## Finding the right biaxial strain in the (001) plane for a target volume per atom of Rb2PdCl4 (P4/mmm)

We want to find the biaxial strain in the (001) plane at which Rb2PdCl4 (P4/mmm) has a volume per atom of 33.1 Å³, to within 0.1 Å³. The calculations use PET-MAD-S 1.6 in UPET. Calculations can be done at 0, +0.8, +1.6 and +2.4 % and at no other settings.

The first run, at +0.8 %, gives 32.7 Å³.

The current value is too low. From physics, stretching a crystal usually gives it more volume, so the search moves on to +2.4 %. The result is 33.4 Å³.

Drawing a straight line through the last two results, we expect the target at about +1.71 %. At +1.6 %, the nearest setting we can use, the result is 33.1 Å³.

This lands close enough to 33.1 Å³, and we stop.